**The density of Zn3CdSe3S (R3m) as a function of strain along [1-100] under uniaxial stress**

Using LAMMPS 22 Jul 2025 with Stillinger-Weber, we search for the strain along [1-100] under uniaxial stress giving Zn3CdSe3S (R3m) a density of 5.177 g/cm³, within 0.004 g/cm³. Runs can only be done at -2, -1, 0, +1 and +2 %.

A first run at 0 % returns 5.158 g/cm³. The value so far is too low. Since stretching a crystal usually lowers its density, the next run uses -1 %, which gives 5.179 g/cm³. Since this falls within the tolerance, no further run is needed. Between the runs, an interpolation puts exactly 5.177 g/cm³ at about -0.90 %.